### Search over share of Se replaced by Pd for a target lattice parameter c in InSe (R3m)

For InSe (R3m), we look for the share of Se replaced by Pd that gives a lattice parameter c of 23.7595 Å within 0.0700 Å, using rVV10 calculations in the unnamed plane-wave code. We restrict the calculations to the settings 0, 7.14, 12.5 and 25 %, since the setup admits no others.

The first run, at 12.5 %, gives 24.0524 Å. Too high. A single run gives no direction, so we add a run at 0 %, which yields 25.0555 Å. The value moves away from the target, so we reverse direction and run at 25 %. We obtain 23.7398 Å. With this result inside the tolerance around the target of 23.7595 Å, the search concludes after three runs.